The question in this part is which of 11 crystals that contain magnesium has a minimum direct gap of 6.174 eV, within 0.200 eV, where the minimum direct gap is calculated for one candidate at a time with HSE06@PBE in GPAW 26.7.0. All calculations were done on structures that had previously been relaxed with PBE. The table below lists the known mean atomic mass of all the candidates.

| candidate | mean atomic mass (u) |
|---|---|
| K2MgPbO4 (F-43m) | 47 |
| Mg3Te2Se (P3m1) | 68 |
| Mg4ZnO5 (I4/m) | 24 |
| Mg2SiO4 (I4/mmm) | 20 |
| SrMgCl4 (Cmc2_1) | 42 |
| MgTe (rock salt) | 76 |
| MgSnO2 (Ama2) | 44 |
| MgF2 (fluorite) | 21 |
| Mg5ZnSe6 (Cmmm) | 55 |
| Mg2AsBr (R3m) | 51 |
| MgZrAl2O6 (R32) | 27 |

The choice of candidates was guided by earlier results for crystals that contain magnesium, which show that those with a higher mean atomic mass mostly have a smaller minimum direct gap. The search begins with Mg2AsBr, for which the calculation gives 0.840 eV. Since the result is too low, I chose a crystal with a lower mean atomic mass next, namely Mg2SiO4 (20 u), and it gives 6.005 eV. With a result of 6.005 eV, Mg2SiO4 meets the target of 6.174 eV, and the search was completed in two runs.